## Matching a wanted band gap within crystals of space group I-42m

The target is a band gap of 0.5 eV, within 0.1 eV. The candidates are 15 crystals of space group I-42m. Each is calculated in turn with LDA in CP2K. From earlier calculations we have the following volumes per atom.

| candidate | volume per atom (Å³) |
|---|---|
| TiAl2PbO6 | 9.70 |
| Si7Ge | 19.81 |
| CdAg2GeTe4 | 30.76 |
| Cu2HgSiTe4 | 27.03 |
| AlIn3S4 | 22.46 |
| LaYSc2O6 | 12.20 |
| Cd2GeSnAs4 | 25.80 |
| AlGaBi2Sb4 | 34.34 |
| Cs2HgSnTe4 | 36.68 |
| CdAg2SnTe4 | 32.26 |
| ZrSn3O8 | 11.12 |
| ZnCu2GeSe4 | 20.95 |
| ZnAl2SiAs4 | 21.59 |
| GaAl3N4 | 10.42 |
| Rb2GaInSe4 | 27.36 |

Among crystals of space group I-42m, a larger volume per atom mostly goes with a smaller band gap. Earlier results show this. We use it to pick the next candidate.

AlIn3S4 is calculated first. Its band gap is 0.0 eV. The value is too low. We choose Si7Ge, whose volume per atom is smaller, at 19.81 Å³. It returns 0.4 eV. This crystal is the one we were looking for. The search ends.